This part looks for a crystal among 12 crystals that contain sulfur whose density is 5.0 g/cm³, with a tolerance of 0.2 g/cm³. Candidates are calculated one after the other with r2SCAN+D4, using VASP. For every candidate, the mean atomic mass is already available, as shown below.

| candidate | structure | mean atomic mass (u) |
|---|---|---|
| Li4H4SeSO10 | P1 | 15 |
| Cd3TeSeS | Imm2 | 96 |
| Ga2SeS | P6_3mc | 63 |
| Ga2Se2S3 | C2/m | 56 |
| CdSCl | P2_1/m | 60 |
| CsKS | half-Heusler | 68 |
| Cd6TeSe3S2 | P3m1 | 92 |
| BiSI | Pnma | 123 |
| Lu2SO2 | P-3m1 | 83 |
| SiS2 | CdI2 type | 31 |
| Ag5PS4Cl2 | Amm2 | 64 |
| Bi2Te2S | R-3m | 141 |

For crystals that contain sulfur, previous calculations suggest that a higher mean atomic mass usually goes together with a higher density. The search made use of this trend. Starting with Lu2SO2, the density comes out as 8.9 g/cm³. The result lies above the target, so Li4H4SeSO10 is tried next, as its mean atomic mass is lower (15 u). It gives 2.4 g/cm³. A straight line through the two latest results points to a mean atomic mass near 42 u. The remaining candidate closest to this is SiS2 (31 u). The calculation yields 2.8 g/cm³. Since the result is below the target, a crystal with a higher mean atomic mass is chosen next. This is Ag5PS4Cl2, whose mean atomic mass is 64 u, and it gives 5.1 g/cm³. Since this lies within the tolerance, this crystal is the one being searched for.